**Selection by band gap among crystals that contain arsenic**

The band gap of 12 crystals that contain arsenic is calculated one candidate at a time, with TASK in GPAW 26.7.0, until one comes within 0.080 eV of 2.221 eV. The structures used here had been relaxed previously with a separate method, r2SCAN. The mean atomic mass of each candidate is already known and is listed below.

```
candidate           mean atomic mass (u)
Ga2CdSnAs4 (I-42m)                  83.8
Ca2Mg4Bi3As (P3m1)                  87.9
ZnGeAs2 (Aem2)                      72.0
Al3AsP2 (Imm2)                      36.3
Ga4AsP3 (P-43m)                     55.8
B3Sb2As (P3m1)                      58.5
ZnGeAs2 (I-42d)                     72.0
Al3InAs2P2 (Pmm2)                   50.9
Ga3In2As5 (Imm2)                    81.3
In2CdSnAs4 (I-42m)                  95.1
Al6As3P2N (P3m1)                    38.6
AlAs (zinc blende)                  51.0
```

The choice was guided by a trend found in earlier results for crystals that contain arsenic: where the mean atomic mass is higher, the band gap is mostly smaller.

The first calculation, for Ga2CdSnAs4, yields a band gap of 0.711 eV. Since the result is too low, AlAs is chosen next for its lower mean atomic mass of 51.0 u. Its calculated value is 2.444 eV. A linear estimate based on the two most recent results suggests a mean atomic mass near 55.2 u. Calculated next is Ga4AsP3, the nearest remaining at 55.8 u, giving 2.183 eV. Its value lies within the tolerance, and it is thus the crystal sought.